### Which share of S replaced by Se gives the wanted band gap for HfS2 (single layer)

The question was which share of S replaced by Se brings the band gap of HfS2 (single layer) to 0.84 eV, give or take 0.01 eV. I answered it with PBEsol runs in Quantum ESPRESSO 7.5. The calculations can only be done at 0, 16.7, 83.3 and 100 %, so those are the values to pick from.

I started at 100 %. That gave 0.81 eV. The value from the first run was too low, and that run already used an extreme setting. So the search can only go one way. 16.7 % comes next and gives 0.97 eV. A straight line through the last two runs reaches the target at about 84 %. The nearest available setting is 83.3 %. It gave 0.84 eV. This lies within the tolerance of the target. The search took three runs.